Problem: which of 11 sheets that contain hafnium has an ionisation energy of 5.482 eV, within 0.040 eV? The ionisation energy is calculated with PBEsol in VASP, one candidate at a time.

From earlier calculations, the candidates have the mean nearest-neighbour distances shown in the table.

```
candidate	mean nearest-neighbour distance (Å)
Hf2Sn2Se5S3	2.596
ZrHfSeS3	2.551
HfBr2	2.719
Zr2Hf3S10	2.531
Hf2SnSe6	2.637
Zr2HfSe6	2.659
Hf3TiS8	2.469
Hf2SnO6	2.079
HfSnO3	2.090
Hf2SnS6	2.508
ZrHfTiSnS8	2.481
```

Among sheets that contain hafnium, a larger mean nearest-neighbour distance has mostly gone with a lower ionisation energy in earlier results, so the search uses this as a guide.

Starting with Zr2Hf3S10, the result is 6.319 eV.

Since the value is too high, the search moves to a larger mean nearest-neighbour distance. The choice is HfBr2 (2.719 Å), which gives 4.192 eV.

By a linear estimate from the last two results, the target lies at a mean nearest-neighbour distance near 2.605 Å. Closest among the rest is Hf2Sn2Se5S3, at 2.596 Å, which gives 5.959 eV.

Next comes Hf2SnSe6, whose mean nearest-neighbour distance of 2.637 Å is nearest to 2.629 Å, where a straight line through the last two results reaches the target. It gives 5.733 eV.

A straight line through the last two results puts the target at a mean nearest-neighbour distance of about 2.683 Å. Of the crystals left, Zr2HfSe6 comes nearest (2.659 Å) and gives 5.505 eV.

This is the crystal that was looked for, so the search ends here.